For GaInP2 (R3m), we look for the pressure that gives a density of 4.54 g/cm³ within 0.01 g/cm³. Each run is a calculation with PBEsol in VASP. Each run must use one of the following settings: 0, 0.5, 1 and 1.5 GPa.

Starting at 0 GPa, the value comes out as 4.51 g/cm³. The value obtained so far is too low. Since pressure raises the density, the next run uses 1 GPa, which gives 4.57 g/cm³. According to a straight line through the last two points, the target lies at roughly 0.50 GPa. At 0.5 GPa, the nearest available setting, the value is 4.54 g/cm³. The result falls within the tolerance, and the search stops after three runs.

For reference, the following table summarises every run in the sequence in which it was performed.

```
pressure (GPa),density (g/cm³)
0,4.51
1,4.57
0.5,4.54
```